BLYP+D3(BJ) calculations in the unnamed code are run on 10 crystals that contain titanium, one at a time, until one shows a density of 5.89 g/cm³ within 0.10 g/cm³.

Known values of mean atomic mass for all candidates:

```
candidate  structure  mean atomic mass (u)
TiO2          P2_1/c                 26.62
TiNi       CsCl type                 53.28
BaTiO3           R3m                 46.64
TiO2        P4_2/mnm                 26.62
Ti3Si          Fm-3m                 42.92
TiO2            Pbcn                 26.62
TiH        rock salt                 24.44
BaTiO3          Amm2                 46.64
TiPd       CsCl type                 77.14
TiCo       CsCl type                 53.40
```

The choice follows a trend from earlier results for crystals that contain titanium: where the mean atomic mass is higher, the density is mostly higher as well. TiCo is calculated first and gives 7.13 g/cm³. To bring the value down, the next choice has a lower mean atomic mass: Ti3Si, with 42.92 u, giving 5.01 g/cm³. The value is too low. Moving to a higher mean atomic mass, we take TiNi, whose mean atomic mass is 53.28 u, and obtain 6.92 g/cm³. The value is too high. Moving to a lower mean atomic mass, we take BaTiO3 (R3m), whose mean atomic mass is 46.64 u, and obtain 5.92 g/cm³. This crystal is the one that was looked for, so the search ends after four runs.